This search looks for the pressure that gives LuYGaN3 (Imm2) a volume per atom of 12.21 Å³. The tolerance is 0.04 Å³. Each run uses PBE in VASP. Settings are fixed in advance. They are 0, 3, 6, 9 and 12 GPa, and runs are possible at these only.

The search starts at 0 GPa. The result is 12.84 Å³.

The value so far is too high. It is known that pressure lowers the volume per atom. The next setting is therefore 6 GPa. It gives 12.42 Å³.

A straight line through the last two runs reaches the target at about 9.0 GPa. The nearest available setting is 9 GPa. It gives 12.23 Å³.

This is within the tolerance. The search ends.